### Finding the shear strain between [1-100] and [0001] that gives AlGa (R-3m) a chosen mean nearest-neighbour distance

This section determines the shear strain between [1-100] and [0001] that brings the mean nearest-neighbour distance of AlGa (R-3m) to 2.898 Å within 0.001 Å. The calculations use PBE in VASP. Our calculations admit no settings other than 0, +1.5, +3 and +4.5 %.

The search opens with a run at 0 %. It yields 2.910 Å. An extreme setting starts the search, and its result exceeds the target. This leaves candidates on one side only. Among them, +3 % comes next and gives 2.897 Å. The value falls within the tolerance, which concludes the search. An interpolation between the runs puts the exact value of 2.898 Å near +2.77 %.